## Search over biaxial strain in the (100) plane for a chosen volume per atom in HfTi3N4 (C2/m)

Search over the biaxial strain in the (100) plane for HfTi3N4 (C2/m), target volume per atom 10.19 Å³, tolerance 0.02 Å³. Method PBE, program CP2K. Runs can be set up at -3, -2, -1 and 0 %. Intermediate settings are not possible.

Starting at −1 %, the result is 10.05 Å³. So far the value is too low. The next run uses 0 %, chosen because stretching a crystal usually gives it more volume. It gives 10.18 Å³. That meets the target 10.19 Å³ within tolerance. Search stopped after two runs.